### The pressure at which CoNi7Si4 (P-3m1) attains a prescribed volume per atom

We determine the pressure for which the volume per atom of CoNi7Si4 (P-3m1) comes to 10.64 Å³, within 0.04 Å³, by a sequence of calculations with MACE-MPA-0 in MACE 0.3.16. At settings other than 0, 5, 10, 15 and 20 GPa, no runs could be done.

Starting at 0 GPa, one obtains 10.90 Å³. It is known that pressure lowers the volume per atom. With the current value too high, the search therefore moves to 5 GPa, where the result is 10.65 Å³. The deviation from the target is now within the tolerance, and the search is concluded.